A target effective electron mass among crystals of space group P-4m2

Among 10 crystals of space group P-4m2, the aim is to find one with an effective electron mass of 0.175 mₑ, within 0.020 mₑ, by calculating the effective electron mass with LAK in VASP for one candidate after another.

For each candidate, earlier calculations give the minimum direct gap shown in the table.

\begin{tabular}{lr}
\hline
candidate & minimum direct gap (eV) \\
\hline
InBN2 & 1.26 \\
Zn2SeO & 1.13 \\
GaBP2 & 1.35 \\
AlInAs2 & 1.35 \\
LaTaO4 & 3.23 \\
GaAlP2 & 2.45 \\
Al2SbAs & 1.32 \\
GaInAsP & 1.02 \\
GaInP2 & 1.64 \\
GaInN2 & 0.82 \\
\hline
\end{tabular}

Among crystals of space group P-4m2, a larger minimum direct gap has mostly gone with a larger effective electron mass in earlier results, and this guides the search. First comes LaTaO4, with an effective electron mass of 0.908 mₑ. Since the result is too high, the next candidate has a smaller minimum direct gap. This is InBN2, at 1.26 eV, and it gives 0.193 mₑ. Since this is within the tolerance of the target value, this crystal is the one that was looked for, found after two runs.